Ba4Zr3SnO12 (P4/mmm): matching a target in-plane stress by adjusting the biaxial strain in the (001) plane

Our aim is an in-plane stress of 7.10 GPa for Ba4Zr3SnO12 (P4/mmm), within 0.80 GPa. The setting to vary is the biaxial strain in the (001) plane, and each run is a rigid-ion Morse calculation in LAMMPS 22 Jul 2025. Runs can be done at -2, -1, +1 and +2 %, but not at any setting in between or beyond.

At -2 %, the first result is -8.95 GPa. The value we have is too low, and we know that more stretching needs more tensile stress. That points us to +1 %. This run gives 3.68 GPa. From a straight line through the two latest results, the target should be reached at about +1.8 %. Running at +2 %, the nearest option, gives 6.89 GPa. This lies within the tolerance, and we stop here after three runs.